We look for the biaxial strain in the (010) plane at which Co13Rh3 (Cmm2) has an in-plane stress of 8.3 GPa, within 1.0 GPa, and run PBEsol calculations in VASP to find it. The workflow accepts only -2, -1, +1 and +2 % as settings, so the answer has to come from this list.

The first run, at −2 %, gives −11.0 GPa. So far the result is too low. We know that more stretching needs more tensile stress, so the next run uses −1 % and gives −5.2 GPa. A straight line through the last two runs reaches the target at about +1.3 %. The nearest available setting is +1 %, which gives 4.7 GPa. Fitting a straight line to the last two runs puts the target near +1.7 %. We take +2 %, the closest setting, which yields 8.8 GPa. That is within the tolerance, so no further runs are needed.